Looking among crystals that contain nickel for a set mean nearest-neighbour distance

A mean nearest-neighbour distance of 2.5351 Å, to within 0.0200 Å, is wanted from among 8 crystals that contain nickel. The mean nearest-neighbour distance is worked out in VASP with PBE, one crystal at a time. The mean atomic mass of each candidate is already known and is listed below.

| candidate | mean atomic mass (u) |
|---|---|
| FeNi3B2 (Fmm2) | 42 |
| Ni2Pt2SiGe3 (Pm) | 94 |
| ZnNi3O4 (Pm-3n) | 38 |
| La2GaNiSb4 (P-4m2) | 112 |
| Ni3Ag2Au (P-3m1) | 98 |
| MnFe2CoNi8 (Pmm2) | 58 |
| CaNi2Ge2 (I4/mmm) | 61 |
| AlCoNiIr (F-43m) | 84 |

Among crystals that contain nickel, a higher mean atomic mass has mostly gone with a larger mean nearest-neighbour distance in earlier results. The search uses this as a guide, within crystals that contain nickel.

FeNi3B2 is calculated first and gives 2.1330 Å. Since the value is too low, AlCoNiIr is chosen for its higher mean atomic mass of 84 u. Its result is 2.5342 Å. The crystal matches the target of 2.5351 Å, so no further crystals need checking.